Question: at which share of S replaced by Bi does the gap between filled and empty levels of Mg2InAgS4 (I-42m) reach 0.187 eV, within 0.080 eV? Calculations with r2SCAN+D4 in the unnamed plane-wave code answer it. The geometries are those relaxed beforehand with r2SCAN. Runs are possible only at 0, 5, 12.5 and 25 %.

Starting at 0 %, the calculation returns 2.220 eV. The opening run takes an extreme setting. Its value comes out too high, so only the settings on one side stay in play. Next is 5 %, which gives 0.731 eV.

The step moves toward the target but stops short, so we go further, to 12.5 %, and obtain 0.210 eV. With this result inside the tolerance, the search ends. It takes three runs in all.